This page records a search for the pressure that gives Zr4Pt7Ge6 (Im-3m) a mean nearest-neighbour distance of 2.6645 Å, within 0.0020 Å. All runs were made with r2SCAN in VASP 6.6.1. Runs can be performed at the following settings only: 0, 2.5, 5 and 10 GPa.

The first run is made at 0 GPa, and 2.6782 Å is obtained. It is known that pressure usually brings the atoms closer together. With the current value too high, the search was therefore moved to 2.5 GPa, which gave 2.6653 Å. The target of 2.6645 Å is reached within the tolerance. No further settings were tried.